### Finding the biaxial strain in the (10-10) plane that gives ZnCO3 (R-3c) a target density

The goal is the biaxial strain in the (10-10) plane that brings the density of ZnCO3 (R-3c) to 4.253 g/cm³, within 0.008 g/cm³. We calculate with PBE in Quantum ESPRESSO 7.5. The data set contains runs at -3, -2, -1 and 0 % only.

The search begins at −3 %, which gives 4.409 g/cm³. The current value is too high, and stretching a crystal usually lowers its density. The search therefore continues with −1 %, where it finds 4.303 g/cm³. A linear estimate from the last two runs puts the target near −0.1 %. We run at 0 %, the closest setting available, and obtain 4.248 g/cm³. This value falls within the tolerance of the target, so the search ends here after three runs.

The table below gives each run in the sequence in which it took place.

| strain (%) | density (g/cm³) |
|---|---|
| −3 | 4.409 |
| −1 | 4.303 |
| 0 | 4.248 |